Searching crystals that contain lithium for a given Debye temperature

The question here is which of 13 crystals that contain lithium has a Debye temperature of 326.41 K, within 10.00 K. We calculate the Debye temperature one candidate at a time with PET-OMAD-S in UPET. Here is the mean nearest-neighbour distance for each candidate, known from earlier calculations:

| candidate | mean nearest-neighbour distance (Å) |
|---|---|
| Li2YSbTeSe3 (Pm) | 2.7802 |
| NaLiH4N2 (Fdd2) | 1.3367 |
| LiAlTe2 (I-42d) | 2.6506 |
| LiNbS2 (P6_3/mmc) | 2.4905 |
| LiZn (Fd-3m) | 2.6217 |
| Li2ZnCdAs2 (P-4m2) | 2.6042 |
| LiIn2Ru (Heusler) | 2.7836 |
| LiAlGe (half-Heusler) | 2.5790 |
| Li4Zn3CdAs4 (P-43m) | 2.5584 |
| Li4Al4SiGe3 (P-43m) | 2.5632 |
| K4Li4Se3S (I4mm) | 2.7869 |
| LiIn2BiSe2 (I-4m2) | 2.6276 |
| KLiO (I4/mmm) | 2.0877 |

To choose the next candidate, we lean on earlier results for crystals that contain lithium, which show that those with a larger mean nearest-neighbour distance mostly have a lower Debye temperature.

Our first choice is Li2YSbTeSe3, and we get 232.10 K. As the result falls short of the target, LiNbS2, with a smaller mean nearest-neighbour distance of 2.4905 Å, is calculated next and gives 459.86 K. A straight line through the last two results puts the target at a mean nearest-neighbour distance of about 2.6602 Å. Of the crystals left, LiAlTe2 comes closest with 2.6506 Å, and it gives 177.98 K. Linearly, the last two results point to a mean nearest-neighbour distance near 2.5663 Å. The closest candidate still open is Li4Al4SiGe3 at 2.5632 Å, which gives 491.53 K. If we draw a straight line through the last two points, the target sits near a mean nearest-neighbour distance of 2.6092 Å. The nearest remaining candidate is Li2ZnCdAs2, at 2.6042 Å, which gives 326.41 K. This is the one, so we stop the search here.